To find which of 9 crystals that contain sodium has a band gap of 4.868 eV within 0.200 eV, I calculated the candidates one by one using VASP 6.6.1 at the MS2 level. The structures used here had previously been relaxed with PBE.

Below, each candidate is listed with its mean atomic mass, which is already known.

```
candidate,structure,mean atomic mass (u)
NaCu3Ru2S6,C2/m,51
NaTaO3,Cmcm,50
NaIn,CsCl type,69
Na4Br3Cl,Pm-3m,46
NaAuTe,P6_3/mmc,116
Na2Mn2AsP,P4mm,44
NaIn,Fd-3m,69
NaAgIBr,R3m,84
Na2BrCl,R-3m,40
```

For crystals that contain sodium, earlier results indicate that the band gap is mostly smaller where the mean atomic mass is higher. I chose the candidates accordingly.

A first calculation for NaIn (CsCl type) gave 0.000 eV. As the result was below the target, the next candidate needed a lower mean atomic mass. Na2Mn2AsP, with 44 u, gave 0.486 eV. To bring the value up, I chose Na2BrCl, whose mean atomic mass is lower at 40 u. Its result was 4.862 eV. With this result inside the tolerance, this crystal is the one sought, found after three runs.